**A hunt through crystals that contain selenium for a given Young's modulus**

Among 11 crystals that contain selenium, we seek one whose Young's modulus is 26.1 GPa, within 1.0 GPa. Calculations with PET-MAD-S 1.6+D3(BJ) in UPET 0.3.1 check the candidates one at a time.

The formation energy of every candidate is already known from earlier calculations. Here they are.

```
candidate           formation energy (eV/atom)
W3Se2S4 (Cm)                           -0.8856
Bi4Te2Se3S (C2/m)                      -0.4176
Zn2CdHgSe4 (R3m)                       -0.6464
ZnCd4Te3Se2 (R3m)                      -0.6156
GeSnBi4Se8 (Cm)                        -0.3903
Cd3Hg2SeS4 (I-4m2)                     -0.6105
Cu2WSe2S2 (Cmm2)                       -0.4639
Sb8Se5S7 (Pm)                          -0.3429
GaSe (R3m)                             -0.6897
Zn3HgSe2S2 (Pmm2)                      -0.7619
Hg4Se3S (P-1)                          -0.2472
```

For crystals that contain selenium, earlier results point one way. When the formation energy is higher, the Young's modulus is mostly lower. That helps decide which candidate to try.

We start with Cu2WSe2S2. The result is 39.7 GPa. To bring the value down, we need a higher formation energy. Sb8Se5S7 has -0.3429 eV/atom and gives 34.4 GPa. The result is above the target. We turn to a crystal with a higher formation energy: Hg4Se3S, at -0.2472 eV/atom. Its result is 26.6 GPa. That matches the target of 26.1 GPa. The search ends here, after three runs.